The target is a density of 7.54 g/cm³ ± 0.02 g/cm³ for Cd2SnO4 (Pbam). The biaxial strain in the (100) plane is varied and each setting is evaluated with MACE-MPA-0 in MACE. Calculations are available only at the following settings: -2.4, -1.2, 0, +1.2 and +2.4 %.

The first run, at 0 %, gives 7.32 g/cm³. The current value is too low. Since stretching a crystal usually lowers its density, the next run uses −2.4 % and gives 7.53 g/cm³. As this is within tolerance of the target value, no further runs are needed.